Which of these 13 crystals that contain sulfur has a mean nearest-neighbour distance of 2.601 Å? We accept anything within 0.008 Å and check candidates one by one with Stillinger-Weber calculations in LAMMPS. The mean atomic mass is known for each crystal on the list:

| candidate | mean atomic mass (u) |
|---|---|
| Zn3Cd2TeS4 (Imm2) | 68 |
| Zn5TeSe2S2 (I-4m2) | 68 |
| Zn4TeSeS2 (P1) | 67 |
| Cd2SeS (C2) | 84 |
| CdHgSeS (I-4m2) | 106 |
| Cd3Te2S (P31m) | 104 |
| ZnHg2Te2S (Imm2) | 126 |
| Cd3TeSeS (Cm) | 96 |
| Cd5Te2S3 (I-4m2) | 91 |
| ZnCd3S4 (Amm2) | 66 |
| Zn4HgSeS4 (R3m) | 67 |
| CdHgSeS (P3m1) | 106 |
| ZnCd3Se3S (Cm) | 84 |

Earlier results give a useful rule for crystals that contain sulfur: where the mean atomic mass is higher, the mean nearest-neighbour distance is mostly larger as well. We let this guide the choice.

1. First up is Cd3Te2S, with a mean nearest-neighbour distance of 2.646 Å.
2. The result exceeds the target, so a lower mean atomic mass is needed. Cd3TeSeS has 96 u and gives 2.597 Å.

That settles it: this is the crystal we were looking for, found after two runs.